# Searching crystals that contain copper for a target density of states near the Fermi level

Goal: among 10 crystals that contain copper, one with a density of states near the Fermi level of 0.18 states/eV per atom, within 0.03 states/eV per atom. The density of states near the Fermi level is calculated per candidate with PBEsol+D3(BJ) in GPAW. Known values of the volume per atom from earlier calculations are given for all candidates in the table below.

| candidate | structure | volume per atom (Å³) |
|---|---|---|
| CuCl2 | fluorite | 17.841 |
| Al2Cu | antifluorite | 15.215 |
| Ga3Cu2 | P-3m1 | 14.396 |
| InCu2Au | F-43m | 14.768 |
| Al3Cu2 | P-3m1 | 14.046 |
| Al2Cu | I4/mcm | 13.995 |
| Cu3IO | Pm-3m | 13.956 |
| CeCu2Si2 | I4/mmm | 15.297 |
| SrCuO2 | P4/mmm | 12.702 |
| Cu2PI | P3m1 | 20.470 |

Among crystals that contain copper, a larger volume per atom has mostly gone with a higher density of states near the Fermi level in earlier results. The search uses this to choose candidates. Starting with CuCl2, we get 1.38 states/eV per atom. Since the value is above the target, the next choice is SrCuO2, whose volume per atom is smaller at 12.702 Å³. The result is 0.18 states/eV per atom. The result matches the target of 0.18 states/eV per atom, so this is the crystal sought. The search ends after two runs.